The aim is to find the strain along [001] under uniaxial stress at which Ba2TaBiO6 (C2/m) has a band gap of 2.28 eV, within 0.01 eV. The band gap is calculated with LDA in SIESTA. Calculations are available only at -0.75, 0, +0.75 and +1.5 %.

The first run, at −0.75 %, gives 2.37 eV. With the extreme setting already giving too high a value, only settings in one direction are left to test. Next is 0 %, with a result of 2.32 eV. A straight line through the two latest runs meets the target at roughly +0.60 %. The next run is therefore at +0.75 %, the nearest available setting, giving 2.28 eV. This meets the target of 2.28 eV within the tolerance, and no further runs are needed.